The search seeks, among 10 crystals that contain aluminium, one with an effective electron mass of 0.063 mₑ to within 0.010 mₑ, calculating each candidate in turn with PBEsol+D3 in GPAW 26.7.0. The calculations use structures relaxed earlier with r2SCAN. For each candidate, the band gap from earlier calculations is as follows.

| candidate | structure | band gap (eV) |
|---|---|---|
| Al2CdS4 | I-4 | 2.7 |
| AlGa2As3 | Cm | 0.8 |
| Al3BAsP3 | Pmm2 | 0.8 |
| AlGa2N3 | Imm2 | 2.5 |
| Be2AlCuS4 | I-42m | 2.3 |
| Al2CdTe4 | I-4 | 1.6 |
| Al3GaSb3P | Pm | 0.4 |
| Al2GaCd3As3Se3 | Cm | 0.7 |
| Al3GaSbAs2P | Pm | 0.4 |
| AlAgSeS | I2_12_12_1 | 1.4 |

The choice is guided by earlier results for crystals that contain aluminium, in which the effective electron mass is mostly larger where the band gap is larger. For Al2CdS4, the first candidate, the effective electron mass comes out as 0.258 mₑ. The value is too high. AlAgSeS is calculated next, because its band gap of 1.4 eV is smaller. The result is 0.172 mₑ. Too high, so the search turns to a smaller band gap, choosing Al2GaCd3As3Se3 (0.7 eV), which gives 0.062 mₑ. It is thus the crystal sought, found after three runs.